Which of 11 crystals of space group P6_3/mmc has a density of 14.42 g/cm³, within 0.30 g/cm³? We calculate the density for one candidate at a time with PBE in VASP 6.6.1. The mean atomic mass needs no new calculation. The values for all candidates are these:

| candidate | mean atomic mass (u) |
|---|---|
| PbH2 | 70 |
| PbS | 120 |
| CsSm3 | 146 |
| BeSe2 | 56 |
| ZnS | 49 |
| MoSb | 109 |
| B5As2 | 29 |
| Nb2W | 123 |
| LiOs2 | 129 |
| DyMgF | 69 |
| InWSe3 | 107 |

Within crystals of space group P6_3/mmc, earlier results show the mean atomic masses and densities mostly rising together, with a higher mean atomic mass usually meaning a higher density. This is what guides our choice.

For the first candidate, ZnS, the calculation gives 3.95 g/cm³.

The result is below the target, so we pick a crystal with a higher mean atomic mass. LiOs2, at 129 u, gives 14.26 g/cm³.

The value agrees with the target within the tolerance, and the search is complete after two runs.